This search looks among 11 crystals of space group I-4m2 that contain oxygen for one with a mean nearest-neighbour distance of 1.7021 Å, within 0.0090 Å. Candidates are calculated one by one with MACE-MPA-0 in MACE 0.3.16. The table below gives the mean atomic mass of each candidate, which is already known.

```
candidate,mean atomic mass (u)
TiSiO4,23
Zr2SiGeO8,34
LaTi2TaO8,45
LuScAs2O8,41
ErVO4,47
Zr2SiPbO8,45
TaSi2AsO8,37
TaAlO4,45
Zr2SiSnO8,38
NbAlSi2O8,25
Hf2GeSnO8,56
```

Among crystals of space group I-4m2 that contain oxygen, a higher mean atomic mass mostly goes with a larger mean nearest-neighbour distance. This follows from earlier results and guides the search.

First, LaTi2TaO8 is calculated. The result is 1.8990 Å.

Too high. A crystal with a lower mean atomic mass is next. NbAlSi2O8 has 25 u and gives 1.6984 Å.

The value fits the target within the tolerance. The search ends after two runs.